Selecting from crystals of space group F222 that contain silicon by lattice parameter c

This example searches 12 crystals of space group F222 that contain silicon for a lattice parameter c of 8.401 Å, within 0.010 Å. Using the unnamed code with PBEsol, we calculate the candidates one by one.

Each candidate's mean atomic mass is known in advance. The values are as follows.

```
candidate,mean atomic mass (u)
NbWSi4,64.85
ZrTiSi4,41.91
MoSiGe,65.55
ZrWSi4,64.57
TaSiGe,93.89
TiVSi2Ge2,50.04
HfTiSi2Ge2,71.30
HfWSi4,79.11
TiTaSi4,56.86
TiVSi4,35.19
TiMoSi4,42.69
TiWSi4,57.34
```

Earlier results for crystals of space group F222 that contain silicon show that those with a higher mean atomic mass mostly have a larger lattice parameter c, and this guides the choice of candidates. The search starts with NbWSi4, which gives 8.622 Å. This is above the target. A lower mean atomic mass should help. TiVSi4 has a mean atomic mass of 35.19 u, and its result is 8.400 Å. This crystal therefore meets the target, and the search stops after two runs.